The question was which of these 11 films with (100) faces that contain tin has an ionisation energy of 5.14 eV, give or take 0.04 eV. I ran the candidates one by one with r2SCAN in VASP 6.6.1. The table lists the band gap of every candidate. These values come from earlier calculations.

<table>
<tr><th>candidate</th><th>crystal structure</th><th>film</th><th>band gap (eV)</th></tr>
<tr><td>GeSn(100)</td><td>Pmna</td><td>4.3 Å, H-capped</td><td>1.73</td></tr>
<tr><td>Sn3TeSe2(100)</td><td>Immm</td><td>8.7 Å</td><td>0.62</td></tr>
<tr><td>Sr2TiSnO6(100)</td><td>P4/mbm</td><td>5.7 Å</td><td>3.23</td></tr>
<tr><td>Sn4PbSe5(100)</td><td>I4/mmm</td><td>4.2 Å</td><td>1.43</td></tr>
<tr><td>ZnSn2O3(100)</td><td>C2/m</td><td>4.4 Å</td><td>0.95</td></tr>
<tr><td>HfSnO4(100)</td><td>Cmmm</td><td>6.7 Å</td><td>2.32</td></tr>
<tr><td>BeAg2SnSe4(100)</td><td>I-4</td><td>8.8 Å</td><td>1.17</td></tr>
<tr><td>Si4SnC(100)</td><td>Imm2</td><td>3.6 Å</td><td>1.17</td></tr>
<tr><td>Ba2SnPbO6(100)</td><td>I4/m</td><td>5.9 Å</td><td>1.49</td></tr>
<tr><td>Si2Ge3Sn(100)</td><td>Pmn2_1</td><td>4.0 Å, H-capped</td><td>2.28</td></tr>
<tr><td>SiSn(100)</td><td>Imm2</td><td>6.3 Å, H-capped</td><td>1.59</td></tr>
</table>

I chose by band gap. In earlier results for films with (100) faces that contain tin, crystals with a larger band gap mostly have a higher ionisation energy. First up was SiSn(100). The result was 4.80 eV. That falls short. A crystal with a larger band gap should help, so I ran GeSn(100), whose band gap is 1.73 eV. It gave 5.06 eV. The value was too low, so the next candidate needed a larger band gap. Si2Ge3Sn(100) has 2.28 eV. Its result was 5.13 eV. This one fits, so I stopped here.